Search over strain along the line at right angles to a shortest lattice vector under uniaxial stress for a target minimum direct gap of GeSnBi4Te8 (single layer)

At which strain along the line at right angles to a shortest lattice vector under uniaxial stress does the minimum direct gap of GeSnBi4Te8 (single layer) reach 0.989 eV, within 0.006 eV? Calculations with rev-vdW-DF2 in CP2K are used to find it. All calculations start from structures previously relaxed with PBE. Only the settings 0, +0.75, +1.5 and +3 % are available for runs.

The first run, at 0 %, gives 1.011 eV.

Too high at the extreme setting, so the next run moves inward. At +0.75 % the result is 0.985 eV. This is within the tolerance, and the search ends after two runs.